The question was which of 14 films that contain selenium had an electron affinity of 4.9 eV, within 0.1 eV. We calculated the electron affinity one candidate at a time, with HSE06 in VASP 6.6.1. The geometries came from an earlier relaxation with r2SCAN. We started from earlier results. The table gives the band gap for each candidate.

```
candidate          crystal structure    film  band gap (eV)
In2CuAsSe2(100)                I-4m2   4.2 Å            1.4
InAgSe2(110)                   I-42d   4.3 Å            2.8
SnSe(110)                  rock salt  12.6 Å            1.0
MgZn2Se3(11-20)                 P3m1   4.1 Å            3.5
CdHgSeS(11-20)                  P3m1   8.5 Å            2.1
Pb3TeSe2(010)                   C2/c  19.8 Å            0.8
In4CdP4Se(11-20)                 R3m   8.4 Å            1.9
BeCdHgSe3(11-20)                P3m1   6.1 Å            2.3
LaSeF(11-20)                P6_3/mmc   4.2 Å            2.7
Sc2GeTe3Se(010)                 Imm2   8.7 Å            0.9
Cd3Se2S(001)                    Immm  11.8 Å            0.5
HfTiSe4(010)                  P2_1/m   7.7 Å            1.6
TlCuSe2(110)                   I-42d   6.2 Å            0.8
GeSn4Te4Se(11-20)                R3m   8.7 Å            1.1
```

The choice followed earlier results for films that contain selenium. In these, the electron affinity was mostly smaller where the band gap was larger. In4CdP4Se(11-20) was calculated first. The electron affinity was 3.8 eV. The value fell short, so we moved to a smaller band gap. Cd3Se2S(001), at 0.5 eV, gave 4.9 eV. This was the crystal we were looking for. The search stopped.